Screening films with (11-20) faces that contain germanium by ionisation energy

Among 9 films with (11-20) faces that contain germanium, the target is an ionisation energy of 5.33 eV to within 0.02 eV. Calculations use PBE in SIESTA 5.4.2 and treat one candidate at a time. The structures had been relaxed with PBEsol before these calculations.

The table below lists the band gap of every candidate, taken from earlier calculations.

```
candidate          crystal structure             film  band gap (eV)
SiGe2Sn(11-20)                   R3m  6.2 Å, H-capped          1.435
Si3Ge(11-20)                     R3m  7.8 Å, H-capped          1.218
Ge(11-20)                   P6_3/mmc  4.0 Å, H-capped          2.938
Ge3C(11-20)                      R3m            3.6 Å          0.479
MgTiAu2Ge2(11-20)                R3m            4.3 Å          0.245
SiGeSn(11-20)                   P3m1  4.2 Å, H-capped          1.998
GeSn2C(11-20)                    R3m            3.9 Å          0.528
Si2GeSn(11-20)                   R3m  4.1 Å, H-capped          2.076
Si2GeSnC2(11-20)                P3m1            7.0 Å          0.000
```

Earlier results show a trend for films with (11-20) faces that contain germanium. Those whose band gap is larger mostly have a higher ionisation energy, and this guides the selection. The first candidate is Ge3C(11-20), with an ionisation energy of 4.51 eV. Too low. Next is Ge(11-20), whose band gap is larger at 2.938 eV. Result: 5.34 eV. This value matches the target of 5.33 eV within the tolerance, so the search ends with this crystal.